### Locating the strain along [100] under uniaxial stress at which ZrHfO4 (Cmmm) attains a required mean nearest-neighbour distance

This section describes a search for the strain along [100] under uniaxial stress at which the calculated mean nearest-neighbour distance of ZrHfO4 (Cmmm) equals 2.0978 Å within 0.0005 Å. All runs used PET-MAD-S 1.6 as implemented in UPET 0.3.1. Runs are available at 0, +1, +2 and +3 % and at no other settings.

A calculation at 0 % gives a value of 2.0911 Å. Given that stretching a crystal usually moves its atoms apart, and that the value found so far is too low, the search continues at +1 %. The result there is 2.0977 Å. This meets the target within the tolerance, and the search is therefore complete.